Task: find the strain along [001] under uniaxial stress at which Sr2NbRuO6 (P4/mmm) has a mean nearest-neighbour distance of 2.1712 Å (tolerance 0.0004 Å). Calculations are run with SevenNet-0 in SevenNet 0.13.0. No settings other than -2, -1, 0, +1 and +2 % can be run.

Run 1, at 0 %: 2.1735 Å. Because stretching a crystal usually moves its atoms apart, and the value obtained so far is too high, the search was moved to -2 %. This run gave 2.1652 Å.

The linear estimate is about -0.6 %. Nearest setting: -1 %. Result: 2.1712 Å. This meets the target of 2.1712 Å within the tolerance. No further runs were made.